## Finding the number of layers that gives PtO2 (CdI2 type) a chosen effective electron mass

We want to find the number of layers at which PtO2 (CdI2 type) has an effective electron mass of 0.93 mₑ, give or take 0.03 mₑ. To find it, we run vdW-DF-C09 calculations in SIESTA 5.4.2. The available settings are limited to 1, 2, 3 and 4 layers.

At 4 layers, the first calculation yields 0.85 mₑ. The value from the first run, made at one end of the range of settings, is too low. The remaining candidates all lie on one side of it. Taking 3 layers next, we get 0.93 mₑ. This lies within the tolerance around the target of 0.93 mₑ, and the search stops after two runs.